# Which biaxial strain in the (001) plane puts the band gap of GeSnC2 (Cm) where we want it

We want the biaxial strain in the (001) plane at which GeSnC2 (Cm) has a band gap of 2.573 eV, give or take 0.010 eV. The runs below use TASK in GPAW 26.7.0. Before these calculations, the structures had been relaxed with a different method, r2SCAN. The choice is limited to -0.5, 0, +0.5 and +1 %, so any answer has to be one of those.

The run at +1 % is the starting point, and it yields 2.406 eV.

Since the opening run sat at an extreme of the available settings and fell short, there is only one direction left to go. The next choice is therefore 0 %, which gives 2.552 eV.

The last step helped but fell short, so the next run goes further, to -0.5 %. The result is 2.604 eV.

Neither -0.5 % nor 0 % is within the tolerance, although the target of 2.573 eV sits between their results and no setting lies between them. The closest result belongs to 0 %: 2.552 eV. A linear estimate places the target at about -0.20 %.